Screening of crystals with the cubic perovskite structure for a target value of longitudinal speed of sound

This search concerns 8 crystals with the cubic perovskite structure, of which one with a longitudinal speed of sound within 0.1 km/s of 6.4 km/s is to be found. Each candidate is evaluated separately in the unnamed code with r2SCAN. The table below lists the mean nearest-neighbour distance of the candidates, as determined in earlier calculations.

```
candidate  mean nearest-neighbour distance (Å)
NaTaO3                                  2.1356
BaTiS3                                  2.6095
CaGeO3                                  2.0210
LiTaO3                                  2.1277
BaTiSe3                                 2.7363
BaGeO3                                  2.1207
BaTiO3                                  2.1625
BaSiO3                                  2.0523
```

For crystals with the cubic perovskite structure, earlier results indicate that the longitudinal speed of sound is mostly lower where the mean nearest-neighbour distance is larger. The candidates are chosen on this basis.

1. The search begins with BaSiO3, giving 7.7 km/s.
2. To bring the value down, the search moved to a larger mean nearest-neighbour distance: BaTiO3, with 2.1625 Å, gave 7.5 km/s.
3. As the last result is too high, BaTiS3, with a larger mean nearest-neighbour distance (2.6095 Å), was calculated next and gave 5.7 km/s.

The search was ended without a match. On the basis of the results so far and the rule that guided the search, the wanted crystal is expected to have a mean nearest-neighbour distance between 2.1625 Å and 2.6095 Å, but none of the untried candidates falls in that range. The closest result was obtained for BaTiS3, at 5.7 km/s.